Determination of the strain along [001] under uniaxial stress at which CoNiPt2Si4 (Pm) attains a target volume per atom

The strain along [001] under uniaxial stress at which the volume per atom of CoNiPt2Si4 (Pm) reaches 13.549 Å³, within 0.007 Å³, was sought by calculations at the PBE level with CP2K. The accessible settings are restricted to -3, -2, -1 and 0 %, and no runs are possible at any other value.

Initially, 0 % was used, and 13.601 Å³ was obtained.

A value that is too high has been obtained up to this point. Since stretching a crystal usually gives it more volume, the setting -2 % is selected next, and the result is 13.506 Å³.

According to a straight line through the last two runs, the target lies at about -1.1 %. The closest setting available, -1 %, gave 13.552 Å³.

This lies within the tolerance, and the search is ended.